This search aims to find the biaxial strain in the (001) plane at which AlCuTe2 (I-42d) attains a volume per atom of 27.277 Å³, to within 0.060 Å³, using PET-OMAD-S calculations in UPET. Because the runs could be performed only at -3, -1.5, 0, +1.5 and +3 %, the search for the wanted value is restricted to these settings.

A first calculation at 0 % gives 26.974 Å³.

The value so far was too low. Because stretching a crystal usually gives it more volume, the next run used +1.5 %, which gave 27.264 Å³.

This lies within the tolerance, so the search ends here.